The task is to find the biaxial strain in the (110) plane at which ZnAl2Se4 (I-42m) has a density of 4.475 g/cm³, within 0.010 g/cm³, using HISS calculations in the unnamed plane-wave code. Here the choice is restricted: a run can be set up at -2, -1, 0, +1 and +2 %, but nowhere else.

The first run, at 0 %, gives 4.337 g/cm³.

The result so far is too low, and physics points the way: stretching a crystal usually lowers its density. Moving accordingly to -1 % gives 4.408 g/cm³.

Drawing a straight line through the last two results points to roughly -1.9 %. The closest setting on offer, -2 %, yields 4.479 g/cm³.

That is within the tolerance, so the search ends after three runs.

Here are all of those runs side by side, in the order in which they were carried out.

```
strain (%)  density (g/cm³)
0                     4.337
-1                    4.408
-2                    4.479
```